At which share of Sb replaced by As does the density of In4Sb3P (Pmm2) reach 5.531 g/cm³, within 0.007 g/cm³? Calculations with PBEsol in VASP 6.6.1 answer this. The choice is limited to 0, 33.3, 66.7 and 100 %, since runs are possible only there.

The first run, at 66.7 %, gives 5.457 g/cm³. A second run is needed to find the direction, as the value is too low. At 100 % it gives 5.390 g/cm³.

By a straight line through the last two points the target lies at about 30 %. The run at 33.3 %, nearest to it, gives 5.503 g/cm³. The target is still further on, so 0 % comes next. It gives 5.527 g/cm³. At 0 %, with 5.527 g/cm³, the target of 5.531 g/cm³ is met after four runs.